### The Young's modulus of In4SbP3 (P-43m) as a function of the share of P replaced by As

For In4SbP3 (P-43m), the aim is a Young's modulus of 66.36 GPa, within 0.60 GPa, and the quantity to be varied is the share of P replaced by As. The calculations were carried out at the r2SCAN level in VASP. Calculations are, however, available only at 0, 33.3, 66.7 and 100 %, so the answer must be drawn from these settings alone.

We begin at 66.7 %, which gives 69.35 GPa. The value exceeds the target. Since one run alone does not reveal the direction of change, a further calculation is performed at 33.3 %, yielding 74.75 GPa. A linear estimate from the last two points places the target near 85 %, so the next run is at 100 %, the closest setting available. It gives 66.48 GPa. The result lies within the tolerance, so no further runs are needed.